The effective electron mass is to be 0.24 mₑ, within 0.04 mₑ, for one of 11 crystals of four elements. Candidates are calculated singly with TASK, using VASP 6.6.1. The crystal structures had previously been relaxed with r2SCAN.

The candidates and their band gaps, as found in earlier calculations, are given in the table.

| candidate | band gap (eV) |
|---|---|
| Sc2AlIn2N5 (R3m) | 1.839 |
| Mg2Zn3TeS4 (R3m) | 1.657 |
| ZrSnPb2O6 (P4/mmm) | 3.733 |
| Ba2CuO2F (R-3m) | 3.192 |
| LuYV2O8 (I-4) | 3.398 |
| GaIn2As2P (I-4m2) | 1.080 |
| AlGa2InSb4 (P3m1) | 0.583 |
| NaMg2AlTe4 (I-42m) | 4.124 |
| MgSiSbAs (I2_12_12_1) | 1.653 |
| Sc2In2BN5 (R3m) | 1.722 |
| ZnCdHgS3 (Imm2) | 1.848 |

In earlier results for crystals of four elements, the band gap and effective electron mass mostly rise together, a larger band gap going with a larger effective electron mass. This shapes the choice.

The first candidate is GaIn2As2P. Its effective electron mass comes out at 0.07 mₑ. The result is too low, so a crystal with a larger band gap comes next: MgSiSbAs, with a band gap of 1.653 eV. It gives 0.26 mₑ. This crystal therefore meets the requirement, which ends the search.